Here is a search problem. For ZrHfTiSiO8 (P2), at which biaxial strain in the (100) plane does the volume per atom come to 11.438 Å³ within 0.020 Å³? The runs use LDA in SIESTA. The available settings are limited to -2, -1, 0, +1 and +2 %.

The first run, at 0 %, gives 11.643 Å³. The current value is too high, and stretching a crystal usually gives it more volume. Both together point to −1 % as the next setting. Running it gives 11.547 Å³. Drawing a straight line through the last two points, we expect the target near −2.1 %. We run the closest setting, −2 %, and get 11.447 Å³. We are within the tolerance now, and the search stops.